In this exercise, the volume per atom of 12 crystals that contain silicon is calculated candidate by candidate with PET-OMat-S+D3(BJ) in UPET, until one is found at 12.6 Å³ within 0.3 Å³. Each candidate's mean atomic mass is known already, and the table below lists it.

```
candidate              mean atomic mass (u)
TiSiO4 (Cmmm)                          23.3
Al2SiO5 (Cmcm)                         20.3
Si5GeN8 (I-4)                          23.2
Si3GeO8 (P3)                           23.7
SiO2 (fluorite)                        20.0
HfNiSi (half-Heusler)                  88.4
Ti3Si3N8 (R-3m)                        24.3
Si3GeO8 (Immm)                         23.7
TiSi4C5 (R3m)                          22.0
Si3GeSn2N8 (Pm)                        36.2
Si2GeN4 (Pm)                           26.4
MgCdSi2P4 (I-4)                        39.6
```

The choice is guided by a tendency seen in earlier results for crystals that contain silicon: a higher mean atomic mass mostly goes with a larger volume per atom.

For Si2GeN4, the first candidate, the volume per atom is found to be 11.1 Å³.

The value lies below the target, which points to a crystal with a higher mean atomic mass. For MgCdSi2P4, with 39.6 u, the result is 20.6 Å³.

Too high a value calls for a lower mean atomic mass. The next candidate is Si3GeSn2N8, at 36.2 u, and it yields 12.5 Å³.

This crystal is therefore the one sought, and the search ends here.